Target: a mean nearest-neighbour distance of 2.731 Å for GaIn4Sb5 (I-4), with a tolerance of 0.001 Å. We vary the shear strain between [001] and [100] and calculate each case with PBEsol in VASP. The settings we can actually compute are 0, +2.25, +4.5 and +6.75 %, and no others.

Run one, at 0 %: 2.738 Å. The first run used an end of the available range and gave a value above the target. Only settings on one side remain, so +2.25 % is run next. It gives 2.736 Å. Drawing a line through the last two points puts the target near +7.9 %. We take +6.75 %, the closest option, and get 2.727 Å. Fit a straight line to the last two results and the target lands at roughly +4.8 %. At +4.5 %, the nearest setting, we get 2.731 Å. The result matches 2.731 Å within the tolerance, which ends the search after four runs.